The task is to pick out, from 11 crystals that contain oxygen, one that has an elastic constant C44 of 82 GPa within 4 GPa. We calculate the elastic constant C44 for a single candidate at a time with PBE, run in VASP 6.6.1.

We can draw on earlier calculations here, since they give the formation energy of every candidate. The table that follows summarizes them.

\begin{tabular}{lr}
\hline
candidate & formation energy (eV/atom) \\
\hline
AlGaIn2O6 (R3) & -1.9446 \\
BaNb2PbO6 (Fm-3m) & -2.4513 \\
PbTiO3 (cubic perovskite) & -2.3012 \\
NaNbO3 (P4/mbm) & -2.5335 \\
Ta2Zn2O7 (Fd-3m) & -2.1690 \\
LiPtClO6 (P312) & -0.1766 \\
TaInO2 (P-6m2) & -1.8357 \\
SiO2 (Fd-3m) & -2.8003 \\
Zr2HfSnO8 (P-42m) & -2.9712 \\
HfTiSiGeO8 (I-4m2) & -2.6846 \\
KAu3O2 (P-3m1) & -0.3907 \\
\hline
\end{tabular}

Earlier results for crystals that contain oxygen show that those with a higher formation energy mostly have a lower elastic constant C44, and we can use this to guide our choice.

1. For Ta2Zn2O7, the first candidate, the result is 64 GPa.
2. The result is too low. Following our rule, we turn to HfTiSiGeO8, which has a lower formation energy of −2.6846 eV/atom, and obtain 95 GPa.
3. From a linear estimate based on the last two results, the target lies at a formation energy of about −2.4684 eV/atom. Among those left, BaNb2PbO6 is nearest (−2.4513 eV/atom) and gives 43 GPa.
4. A linear estimate from the last two results gives a formation energy of about −2.6263 eV/atom. The closest remaining candidate is NaNbO3, at −2.5335 eV/atom. The result is 82 GPa.

With this result we have found the crystal we were after, and no further calculations are needed. In total, the search for 82 GPa took four runs.